Let's find which biaxial strain in the (010) plane brings the density of AlGaIn6S8 (Amm2) to 4.10 g/cm³, within 0.01 g/cm³. The calculations use r2SCAN in VASP. The set of possible runs is limited to -2.4, -1.2, 0, +1.2 and +2.4 %.

The first run, at 0 %, gives 4.19 g/cm³. The value so far is too high. We know that stretching a crystal usually lowers its density, so the next setting should lie on the side that corrects this. That points to +1.2 %, which gives 4.14 g/cm³.

A linear estimate from the last two points puts the target near +2.2 %. So we go to +2.4 %, the closest available setting, and get 4.10 g/cm³. That meets the target of 4.10 g/cm³ within the tolerance. The search took three runs in total.

Putting it all together, this table shows each run in the sequence we did them.

```json
[
  {"strain (%)": 0, "density (g/cm³)": 4.19},
  {"strain (%)": 1.2, "density (g/cm³)": 4.14},
  {"strain (%)": 2.4, "density (g/cm³)": 4.10}
]
```